**Finding a crystal with a given density among crystals of space group I-4**

In this exercise, we search 12 crystals of space group I-4 for one with a density of 5.2 g/cm³, to within 0.2 g/cm³. Each candidate is calculated separately with PBE in Quantum ESPRESSO 7.5.

Before starting, here is the mean atomic mass of every candidate:

```
candidate  mean atomic mass (u)
CsLiTeO4                   47.3
LiSiBO4                    15.7
VBi2SbO8                   59.9
ScAsO4                     30.6
VBi2AsO8                   56.0
CaMgWMoO8                  39.3
SrCaWMoO8                  44.6
SiCO4                      17.3
NaLiB2O4                   14.4
Ba2WMoO8                   56.9
ZrSi4GeN8                  27.7
Si5GeN8                    23.2
```

For crystals of space group I-4, a higher mean atomic mass mostly goes with a higher density, according to earlier results. This helps us decide which candidate to try. The first candidate is LiSiBO4, and its density comes out as 2.7 g/cm³. The value is too low, so we choose CaMgWMoO8, which has a higher mean atomic mass of 39.3 u. The calculation gives 5.3 g/cm³. The result is within the tolerance, and this crystal is the one the search was after.